At which pressure does the lattice parameter a of LaSb (rock salt) come to 6.495 Å, within 0.004 Å? Calculations with TPSS in VASP are used to answer this. Only the settings 0, 0.5, 1 and 2 GPa were available for the runs.

The search begins at 0 GPa, with a result of 6.533 Å.
So far the result is too high, and because pressure usually shortens the lattice parameters, the search moves to 1 GPa. There the calculation gives 6.493 Å.
With this value inside the tolerance, the search stops after two runs.
For exactly 6.495 Å, interpolation between the runs gives about 0.950 GPa.